The aim is to find the pressure that gives Ti2NiPdSi4 (Pm) a volume per atom of 13.56 Å³, within 0.02 Å³. This is worked out with a series of calculations using PBEsol in the unnamed code. Runs are possible at 0, 1.5, 3 and 4.5 GPa, and at no other settings.

The search opens at 4.5 GPa, with a result of 13.44 Å³.

With the current value too low, we can use a simple physical fact. Pressure lowers the volume per atom. Following this, the search moves to 3 GPa and obtains 13.56 Å³.

That is within the tolerance, so the search ends here after two runs.